## Crystals that contain selenium: screening by minimum direct gap

The question here is which of the 15 crystals that contain selenium comes to a minimum direct gap of 0.93 eV, to within 0.05 eV. Calculations are done one candidate at a time, with rev-vdW-DF2 in Quantum ESPRESSO 7.5.

Values of mean nearest-neighbour distance from earlier calculations are listed for every candidate below.

| candidate | structure | mean nearest-neighbour distance (Å) |
|---|---|---|
| W2Mo2Te7Se | Pm | 2.712 |
| Sn2TeSe | P2_1/m | 2.862 |
| Pb8Se7S | Pmmm | 3.054 |
| Zr3Hf2Se3S7 | P3m1 | 2.584 |
| WSeS | R3m | 2.460 |
| MoSe2 | R3m | 2.537 |
| Al2TeSe | P3m1 | 2.565 |
| WTeSe | P-3m1 | 2.618 |
| W2Mo2SeS7 | P3m1 | 2.425 |
| W3MoSe8 | Pmm2 | 2.542 |
| Ga4TeSe3 | P6_3mc | 2.494 |
| SnPbSeS | P-6m2 | 2.714 |
| Pt2SeS3 | P3m1 | 2.428 |
| MoTeSe | Pm | 2.606 |
| ZrHf2Se5S | Cm | 2.633 |

For crystals that contain selenium, earlier results link a larger mean nearest-neighbour distance to a smaller minimum direct gap in most cases, so candidates were chosen with this in mind. A first calculation for W2Mo2SeS7 returns 1.16 eV. Too high. Moving to a larger mean nearest-neighbour distance, the search takes MoSe2, at 2.537 Å, which returns 1.49 eV. The result for MoSe2 moved away from the target, against the rule of thumb, so mean nearest-neighbour distance does not decide the matter on its own. The search continues. To bring the value down, a candidate with a larger mean nearest-neighbour distance is needed. W2Mo2Te7Se, whose mean nearest-neighbour distance is 2.712 Å, gives 0.79 eV. To bring the value up, a candidate with a smaller mean nearest-neighbour distance is needed. ZrHf2Se5S, whose mean nearest-neighbour distance is 2.633 Å, gives 0.68 eV. The rule of thumb fails for ZrHf2Se5S: its result is further from the target than before. Mean nearest-neighbour distance therefore cannot be the only factor, and the search continues. As the result falls short of the target, the next candidate has a smaller mean nearest-neighbour distance. W3MoSe8 (2.542 Å) yields 1.12 eV. On a linear estimate the target corresponds to a mean nearest-neighbour distance of about 2.581 Å. Among those left, Zr3Hf2Se3S7 lies closest with 2.584 Å. Its result is 0.95 eV. Target reached: Zr3Hf2Se3S7 gives 0.95 eV, after six runs in total.